Finding the biaxial strain in the (001) plane that gives HfTiSi2 (Pmc2_1) a chosen strain normal to the plane

This section looks for the biaxial strain in the (001) plane at which HfTiSi2 (Pmc2_1) has a strain normal to the plane of 2.1 %. A deviation of 0.2 % is allowed. The calculations use CHGNet 0.3.0 in the chgnet package. Results can be computed for -1.5, -0.75, +0.75 and +1.5 %, but not for any other setting.

The search begins at +1.5 %. Here the result is -2.2 %. So far the result is too low. Since a crystal that is stretched in a plane usually gets thinner across it, the next setting should be +0.75 %. The run with +0.75 % gives -1.1 %. Following a straight line through the last two points, the target lies near -1.43 %. The next run is therefore at -1.5 %. It gives 2.0 %. The target of 2.1 % is met within the tolerance. The search took three runs.